Finding a target Young's modulus in crystals of space group P-3m1

The task is to find, among 11 crystals of space group P-3m1, a crystal with a Young's modulus of 57.3 GPa, give or take 3.0 GPa. We compute the candidates one by one with PET-OMat-S+D3(BJ) in UPET. Earlier calculations provide the following values of mean nearest-neighbour distance for the candidates.

```
candidate   mean nearest-neighbour distance (Å)
GaInS2                                    2.446
ZrHfS4                                    2.547
Mg3P2                                     2.560
Ga2TeSe                                   2.516
Sc2O3                                     2.104
La2O3                                     2.429
Y2O3                                      2.267
GeSn3Se6S2                                2.661
Cs2V2I3Br3                                2.950
In2SeS                                    2.599
Zr3HfSe8                                  2.676
```

In crystals of space group P-3m1, a lower Young's modulus mostly goes with a larger mean nearest-neighbour distance, according to earlier results. This guides the search.

First candidate: La2O3, with 109.5 GPa.

Since the result is too high, the next candidate has a larger mean nearest-neighbour distance: Cs2V2I3Br3, at 2.950 Å, giving 16.5 GPa.

A line through the last two points suggests a mean nearest-neighbour distance of roughly 2.721 Å. Among those left, Zr3HfSe8 is closest at 2.676 Å and gives 70.8 GPa.

Summary: no hit. Expected mean nearest-neighbour distance: between 2.676 Å and 2.950 Å, based on the results and the search rule. Untried candidates in that range: none. Closest result: Zr3HfSe8, with 70.8 GPa.